Finding the share of Bi replaced by As that gives AlBiO3 (R3m) a desired band gap

To find out which share of Bi replaced by As gives AlBiO3 (R3m) a band gap of 3.401 eV, within 0.060 eV, we carry out a series of PBE calculations in Quantum ESPRESSO 7.5. Calculations are available only at the following settings: 0, 25, 50, 75 and 100 %.

We begin at 0 % and obtain 2.547 eV.

The opening run was placed at the edge of the range of settings. Its result fell short of the target, which leaves only the settings on one side to explore. Moving to 50 % gives 2.995 eV.

A linear estimate from the last two points puts the target near 95 %, so we run at 100 %, the closest setting, and obtain 3.806 eV.

Drawing a straight line through the two most recent results, the target lies at roughly 75 %. At the nearest setting, 75 %, the result is 3.412 eV.

With that, the target is met within the tolerance, and the search ends.